Which pressure gives Cs2AuPtO6 (Fm-3m) a mean nearest-neighbour distance of 2.17 Å, within 0.01 Å? Runs with PET-OMat-S in UPET 0.3.1 are used to find it. Runs are available only at 0, 5, 10, 15 and 20 GPa.

The first run, at 0 GPa, gives 2.21 Å. The last result was too high. The next setting was chosen on the side indicated by a known effect. That effect is that pressure usually brings the atoms closer together. With 10 GPa, the value is 2.17 Å. The target of 2.17 Å is reached within the tolerance. The search ends here after two runs.